Which biaxial strain in the (0001) plane gives Ga3AlN4 (R-3m) a mean nearest-neighbour distance of 2.0990 Å? A deviation of up to 0.0020 Å is accepted. The mean nearest-neighbour distance is calculated with PBE in VASP 6.6.1. The available settings are -0.75, 0, +0.75 and +1.5 %. No others can be computed.

We start at 0 % and get 2.1023 Å.

The result is too high, and stretching a crystal usually moves its atoms apart. So -0.75 % is the next setting. It yields 2.0932 Å. Between -0.75 % and 0 % there is no further setting to try. Their results enclose 2.0990 Å but lie outside the tolerance. 0 % comes closest, with 2.1023 Å. Interpolating gives roughly -0.27 %.